I want the pressure at which CsCl (CsCl type) has a maximum zone-centre phonon frequency without LO shift of 107.27 cm⁻¹, to within 1.00 cm⁻¹. The runs are PBEsol calculations in VASP. The settings available to me are 0, 0.5, 1, 1.5 and 2 GPa, and no others.

The first setting I try is 0 GPa. Result: 93.52 cm⁻¹.

The first run already sat at an end of the available settings and gave a value that is too low. Only one direction is left to try. I took 1 GPa, which gives 107.71 cm⁻¹. That is within the tolerance, so I stop here after two runs.